### Search over pressure for a given Fermi velocity of Tb (hcp)

This part of the data set records a search for the pressure that brings the Fermi velocity of Tb (hcp) to 0.96 ×10⁵ m/s, to within 0.01 ×10⁵ m/s, using calculations with PBEsol in FLEUR MaX-R8.1. Runs can be carried out at 0, 2, 4 and 6 GPa and at no other settings.

The search begins at 0 GPa, where the result is 0.77 ×10⁵ m/s. The search began at one end of the settings, where the result turned out too low. Only one direction was left open after that, and the following run, at 4 GPa, gave 0.89 ×10⁵ m/s. Drawing a straight line through the two most recent results puts the target at about 6.3 GPa. The closest setting that can be used is 6 GPa, which gives 0.96 ×10⁵ m/s. That result lies close enough to the target of 0.96 ×10⁵ m/s, and no further runs were needed.